Which of 8 crystals that contain selenium has a density of 6.04 g/cm³, within 0.10 g/cm³? The density is calculated for one candidate at a time, with r2SCAN in VASP 6.6.1. The mean atomic mass is already known for every candidate:

| candidate | mean atomic mass (u) |
|---|---|
| AuSbTeSe (R3m) | 131.3 |
| La4SeS3 (Pm-3m) | 91.3 |
| In3Pb2Se2 (R-3m) | 131.0 |
| GaAgSe2 (P3m1) | 83.9 |
| ZrSe (WC type) | 85.1 |
| Mg6Te2Se3S (P3m1) | 55.8 |
| LaTiSeO2 (P4/mmm) | 59.5 |
| MgCdSe2 (P-6m2) | 73.7 |

For crystals that contain selenium, earlier results link mean atomic mass and density. A higher mean atomic mass mostly means a higher density. The next candidate is chosen on that basis.

The search starts with ZrSe, which gives 7.02 g/cm³. Too high. So the next pick has a lower mean atomic mass. LaTiSeO2, with 59.5 u, gives 6.05 g/cm³. This crystal fits. The search is complete after two runs.